This section looks among 11 crystals of the Cu3Au type that contain gold for one whose maximum zone-centre phonon frequency without LO shift lies within 5.0 cm⁻¹ of 149.8 cm⁻¹. Each candidate was calculated in turn with PET-OMat-S in UPET 0.3.1.

I list below the volume per atom of the candidates, as known from earlier calculations.

| candidate | volume per atom (Å³) |
|---|---|
| YAu3 | 20.71 |
| GaAu3 | 17.74 |
| NiAu3 | 16.16 |
| AuPt3 | 16.13 |
| CoAu3 | 16.54 |
| ZnAu3 | 17.18 |
| Co3Au | 12.66 |
| LiAu3 | 16.70 |
| Cu3Au | 13.38 |
| Fe3Au | 13.40 |
| Au3Pd | 17.20 |

In earlier results for crystals of the Cu3Au type that contain gold, those with a larger volume per atom mostly had a lower maximum zone-centre phonon frequency without LO shift. I relied on this when choosing the next candidate.

1. A first calculation for Co3Au gave 223.9 cm⁻¹.
2. With the result too high, a larger volume per atom was called for, and NiAu3 (16.16 Å³) came next, giving 160.4 cm⁻¹.
3. I estimated the required volume per atom at about 16.74 Å³ with a straight line through the last two points. LiAu3, at 16.70 Å³, was the closest match left and gave 272.7 cm⁻¹.
4. With LiAu3, the value moved away from the target instead of toward it, so the volume per atom cannot be the only factor. As the result was above the target, the next candidate needed a larger volume per atom. YAu3, with 20.71 Å³, gave 145.1 cm⁻¹.

This crystal is the one that was sought, and the search ended after four runs.